Calculations with PET-OMat-S+D3(BJ) in UPET 0.3.1 serve to determine the biaxial strain in the (0001) plane at which Ga2SeS (P-6m2) reaches a volume per atom of 22.4 Å³, within 0.1 Å³. The accessible settings are limited to -1.5, -1, -0.5 and 0 %, and no intermediate values can be run.

The search starts at 0 %, which gives 23.0 Å³. So far the result is too high, and stretching a crystal usually gives it more volume. This points to −1 % as the next setting, which yields 22.6 Å³.

Using a straight line through the last two runs, the estimate is about −1.50 %. The nearest setting, −1.5 %, yields 22.4 Å³. This is within the tolerance of the target, and the search ends.

All runs described above are listed below in the order in which they were made.

```
strain (%)  volume per atom (Å³)
0                           23.0
−1                          22.6
−1.5                        22.4
```